The aim of this part of the work was to locate the biaxial strain in the (0001) plane for which the volume per atom of ZrSnO4 (P-3m1) equals 14.050 Å³ within a tolerance of 0.030 Å³. The calculations were carried out with PBE+D3(BJ) in VASP 6.6.1. Since runs are possible only at -1.5, -0.75, 0, +0.75 and +1.5 %, the answer is restricted to these values.

Starting at 0 %, we obtain 13.897 Å³. It is known that stretching a crystal usually gives it more volume. As the current result was too low, this pointed to +1.5 % as the next setting, and the run there gave 14.181 Å³. The straight line defined by the last two results crosses the target at approximately +0.81 %, so the next run was made at +0.75 %, the nearest available setting. It yields 14.039 Å³. The result is thus within the tolerance, and the search concluded after three runs in total.